This search goes through 17 crystals of space group Cmcm looking for a volume per atom of 12.607 Å³, within 0.400 Å³. We run revPBE in SIESTA on one candidate at a time.

The table gives the known mean atomic mass of each candidate.

```
candidate  mean atomic mass (u)
Zn2InN                     64.9
SrCaTi2O6                  31.9
SrO2                       39.9
V3N5                       27.9
YRe2SiC                   100.3
ZrCu                       77.4
Nb3N5                      43.6
Na2ZnGe                    46.0
InCd2N                     88.4
Ta3N5                      76.6
MgTi2O4                    26.3
TaInO4                     60.0
YRe2GeC                   109.2
CaTi2O4                    28.5
CaTi2PbO6                  43.9
WO3                        58.0
BaCaTi2O6                  36.9
```

Among crystals of space group Cmcm, a higher mean atomic mass has mostly gone with a larger volume per atom in earlier results, so that is our guide here. Our first calculation, for ZrCu, gives 17.917 Å³. Too high. Going to a lower mean atomic mass, we tried Nb3N5 (43.6 u) and got 13.181 Å³. The straight line through the last two results reaches the target at a mean atomic mass of about 39.5 u, so SrO2, with 39.9 u, is next. It comes out at 18.049 Å³. For SrO2 the result moved away from the target, which shows that the mean atomic mass alone does not settle it. The search continues. To bring the value down to the target, we chose a crystal with a lower mean atomic mass, namely MgTi2O4 at 26.3 u. The result is 10.208 Å³. Drawing a straight line through the two latest results, the target should sit at a mean atomic mass of roughly 30.5 u. Among those left, SrCaTi2O6 is nearest at 31.9 u. Its result is 12.036 Å³. Going by a linear estimate from the last two results, the target lies at a mean atomic mass of about 33.6 u. The best match left is BaCaTi2O6 at 36.9 u, giving 12.557 Å³. With that, we have found the crystal we wanted, and no further candidates need checking.